This section describes a search for the biaxial strain in the (001) plane that brings the strain normal to the plane of HfPtGe2 (Pmn2_1) to 2.109 %, with a tolerance of 0.200 %. All runs use r2SCAN in VASP 6.6.1. Calculations can be performed only at -2, -1, +1 and +2 %.

Starting at +2 %, the first result is −2.105 %. The next setting is +1 %, since the value so far is too low and a crystal that is stretched in a plane usually gets thinner across it. The run with +1 % returns −1.056 %.

A linear estimate places the target at about −2.0 %. Since −2 % is the nearest setting available, the next run is made there, with a result of 2.164 %. The search therefore ends, the target of 2.109 % having been reached within the tolerance after three runs.

All runs described above are listed in the table below in the order in which they were carried out.

```
strain (%),normal strain (%)
2,-2.105
1,-1.056
-2,2.164
```